### Screening crystals of space group Pnma for a prescribed formation energy

The question to be answered is which of 11 crystals of space group Pnma has a formation energy of −1.78 eV/atom, within 0.08 eV/atom. The formation energy is calculated for one candidate at a time with PBE+U in VASP 6.6.1.

Below, each candidate is listed together with its known mean atomic mass.

| candidate | mean atomic mass (u) |
|---|---|
| GdPd2Ge | 110.68 |
| EuMoBC | 67.68 |
| VWO5 | 44.97 |
| EuGaBi4 | 176.27 |
| KCoAg2O3 | 51.68 |
| CaEuGe | 88.22 |
| NdNiO3 | 50.19 |
| CoCuAgO2 | 52.47 |
| GdMgCu5 | 71.33 |
| Gd2DyPt | 168.02 |
| RbNa2CrO3 | 33.06 |

Earlier results for crystals of space group Pnma show a tendency for a higher mean atomic mass to go with a higher formation energy, and this tendency guides the search.

For GdPd2Ge, taken first, the formation energy comes out as −0.87 eV/atom. As the result is too high, CoCuAgO2 is taken next, its mean atomic mass of 52.47 u being lower. The calculation gives −0.77 eV/atom. The outcome for CoCuAgO2 moves away from the target, so the mean atomic mass is seen to be an imperfect guide. The search is continued with the remaining candidates. A value above the target calls for a crystal with a lower mean atomic mass. The choice falls on RbNa2CrO3 (33.06 u), which yields −1.74 eV/atom. The crystal sought has thus been found, after three runs.